Calculations with r2SCAN+rVV10 in the unnamed code were used to find the pressure that brought the density of SnPBr (P3m1) to 4.890 g/cm³, within 0.020 g/cm³. We could run the calculations at 0, 0.5, 1 and 2 GPa, and at no other settings.

Started at 0 GPa. Result: 4.729 g/cm³.

The value so far was too low. Since pressure raises the density, the next run used 1 GPa, on the side this pointed to, and gave 4.901 g/cm³.

The search ended here, since the result was inside the tolerance. Total: two runs.

For exactly 4.890 g/cm³, interpolation between the runs gave a setting of about 0.936 GPa.